Finding the pressure for a target density in CoPtO2 (R-3m)

This run series determines the pressure at which the density of CoPtO2 (R-3m) reaches 11.982 g/cm³, within 0.010 g/cm³. Each run is a PBEsol calculation in Quantum ESPRESSO. Runs are possible only at the following settings: 0, 1.5, 3 and 4.5 GPa.

A first calculation is made at 0 GPa. It returns 11.788 g/cm³. The value so far is too low. Since pressure raises the density, the next setting is taken from the side this points to. That setting is 3 GPa. It gives 11.921 g/cm³. A linear estimate from the last two runs puts the target near 4.4 GPa. The closest setting that can be used is 4.5 GPa. It gives 11.985 g/cm³. This value lies within the tolerance. The search is complete after three runs.